Minimum direct gap of crystals that contain aluminium: locating a target value

Search among 14 crystals that contain aluminium for a minimum direct gap of 0.7 eV, within 0.1 eV. Each candidate is calculated separately with PBE+D3, using CP2K.

The table gives the mean nearest-neighbour distance of the candidates, taken from earlier calculations.

```
candidate   structure  mean nearest-neighbour distance (Å)
InAlSb2          P3m1                               2.7287
Al2GaSb3         P3m1                               2.6810
Al4SbAsP2        Pmm2                               2.4423
AlGaInSb3          Cm                               2.7077
Al2In3As4P        R3m                               2.5118
LiAlCl4         P-4m2                               2.3393
AlInCu2Se4        I-4                               2.4428
Al3AsP2          C222                               2.3922
AlNO4             I-4                               1.4525
CaAlSiH          P3m1                               2.0840
AlInCu2Te4        I-4                               2.6224
AlInCu2S4         I-4                               2.3082
AlB3N4           Imm2                               1.5014
AlGaBP3          P3m1                               2.1737
```

The choice is guided by earlier results for crystals that contain aluminium: in these, a larger mean nearest-neighbour distance mostly comes with a smaller minimum direct gap.

For AlGaInSb3, the first candidate, the calculated minimum direct gap is 0.2 eV. The last result is too low, so the next candidate has a smaller mean nearest-neighbour distance: Al2In3As4P, with 2.5118 Å. It gives 0.3 eV. Since the value is below the target, we move to a smaller mean nearest-neighbour distance and take Al3AsP2, whose mean nearest-neighbour distance is 2.3922 Å. The result is 1.6 eV. A straight line through the last two results puts the target at a mean nearest-neighbour distance of about 2.4750 Å. Of the remaining candidates, AlInCu2Se4 comes nearest (2.4428 Å). It gives 0.2 eV. The value is below the target. The next candidate, Al4SbAsP2, has a smaller mean nearest-neighbour distance of 2.4423 Å and yields 0.7 eV. The result is within the tolerance, so this is the crystal that was looked for.